At which biaxial strain in the (10-10) plane does the density of Ga3InCu4O8 (P-3m1) come to 6.244 g/cm³, within 0.010 g/cm³? We answer this with PBEsol calculations in VASP 6.6.1. The search is limited to the settings -2, -1, 0, +1 and +2 %.

A run at +2 % comes first. It returns 6.179 g/cm³. The value so far is too low. We know that stretching a crystal usually lowers its density. The next setting is therefore +1 %. It gives 6.248 g/cm³. The result is close enough to 6.244 g/cm³. No further run is needed. Between the runs, the value would be exactly 6.244 g/cm³ near +1.06 %.